Selection of crystals of space group P-4m2 that contain sulfur by formation energy

The objective is to find, among 9 crystals of space group P-4m2 that contain sulfur, a crystal whose formation energy is −0.656 eV/atom within 0.040 eV/atom. Each candidate is calculated separately with r2SCAN in VASP.

Earlier calculations provide the volume per atom for each candidate. These values are given in the following table.

| candidate | volume per atom (Å³) |
|---|---|
| Cd6Te5S | 33.43 |
| HgPbS2 | 30.63 |
| In3CuSb2S2 | 27.68 |
| Zn6Te5S | 26.89 |
| ZrTiS4 | 19.58 |
| HgSnS2 | 29.82 |
| Zn2SeS | 21.11 |
| CuInS2 | 21.21 |
| ZrTi3S8 | 21.29 |

The selection relies on a trend seen in earlier results for crystals of space group P-4m2 that contain sulfur: those with a larger volume per atom mostly have a higher formation energy. The search begins with In3CuSb2S2. Its formation energy is calculated as −0.351 eV/atom. To lower the result, the next crystal has a smaller volume per atom: Zn6Te5S, at 26.89 Å³. Its calculation gives −0.605 eV/atom. With the result too high, a candidate with a smaller volume per atom is selected, namely CuInS2 at 21.21 Å³. It yields −0.647 eV/atom. This crystal matches the target of −0.656 eV/atom within the tolerance. The search ends after three runs.